My aim was to find the pressure for which the volume per atom of KNa2Sb (Heusler) comes to 25.357 Å³ with an accuracy of 0.300 Å³. I did this with PBEsol in SIESTA. I could only run the calculations at 0, 1.5, 3 and 6 GPa.

The first calculation was at 0 GPa, and the result was 28.466 Å³. The value so far was too high. Since pressure lowers the volume per atom, I moved to 1.5 GPa, which gave 26.730 Å³.

From a linear estimate based on the last two runs, the target should be at about 2.7 GPa. I ran the closest available setting, 3 GPa, and got 25.407 Å³. Since this lies within the tolerance, I took it as the final result and stopped.